Density of C (P6_3/mmc) as a function of biaxial strain in the (0001) plane

This search looks for the biaxial strain in the (0001) plane that gives C (P6_3/mmc) a density of 2.31 g/cm³, with a tolerance of 0.01 g/cm³. All runs use GFN1-xTB in tblite. The available settings are limited to -1, -0.5, 0, +0.5 and +1 %.

At 0 %, the first result is 2.33 g/cm³. It is known that stretching a crystal usually lowers its density. The value so far being too high, +1 % was chosen next and gave 2.29 g/cm³.

A linear estimate points to roughly +0.50 %, so the next run is at the nearest setting, +0.5 %. It gives 2.31 g/cm³. This meets the target of 2.31 g/cm³ within the tolerance, and the search stops after three runs.